## Finding a target maximum atomic spin moment among crystals of space group Pmmm

Our goal is a maximum atomic spin moment of 2.9 μB, within 0.1 μB, and the candidates are 12 crystals of space group Pmmm. Each is calculated separately with WC using FLEUR. Before these calculations, the crystal structures had been relaxed with a different method, namely PBEsol. Before the search begins, it helps to recall the density of states near the Fermi level of each candidate, which earlier calculations have already provided. These values are given in the following table.

```
candidate,DOS within 0.2 eV of the Fermi level (states/eV per atom)
Co3Ni2Ru,1.3
CoNiCuPt,1.3
AlRhRu,1.3
MnNi2Pt,1.4
Fe3Co3Ni2,1.0
AlCoRh,0.8
Fe2PdPt,0.6
SrCaMn2O5,0.1
MnAlNiIr,0.4
AlCoNiPt,1.0
MnInNiRh,0.4
Co2PdPt,1.1
```

Earlier results for crystals of space group Pmmm show that those with a higher density of states near the Fermi level mostly have a smaller maximum atomic spin moment. This trend guides the choice of which candidate to try next.

Taking Fe3Co3Ni2 first, we obtain 2.6 μB. Because the last value is too low, the next candidate should have a lower density of states near the Fermi level. AlCoRh, at 0.8 states/eV per atom, is chosen and yields 1.8 μB. Contrary to the rule of thumb, AlCoRh takes us further from the target. The density of states near the Fermi level evidently does not decide everything, and we carry on. Being below the target, the result points toward a lower density of states near the Fermi level, so we calculate MnAlNiIr (0.4 states/eV per atom) and find 3.4 μB. Since the value lies above the target, we turn to a crystal with a higher density of states near the Fermi level, namely Fe2PdPt with 0.6 states/eV per atom, and obtain 2.9 μB. With that, the search is over, since this crystal matches the target within the tolerance after four runs.